### Setting the density of ZrTiSi2 (Pmc2_1) through the biaxial strain in the (001) plane

The task is set for ZrTiSi2 (Pmc2_1). At which biaxial strain in the (001) plane does its density come to 5.031 g/cm³, within 0.010 g/cm³? Calculations with PBEsol in VASP are used to answer this. Runs are possible only at -2.4, -1.2, 0, +1.2 and +2.4 %.

A first run at +1.2 % gives 4.990 g/cm³.

-1.2 % is chosen next. The reason is that the current value is too low and stretching a crystal usually lowers its density. The run at -1.2 % gives 5.129 g/cm³.

From a linear estimate, the target is expected near +0.5 %. So 0 % is used, as the closest setting. The result is 5.060 g/cm³.

Between 0 % and +1.2 %, no further settings are available. The target of 5.031 g/cm³ falls between their results, but neither is within the tolerance. The closer value, 5.060 g/cm³, is given by 0 %. By a straight line between the two results, the target would be reached at about +0.5 %.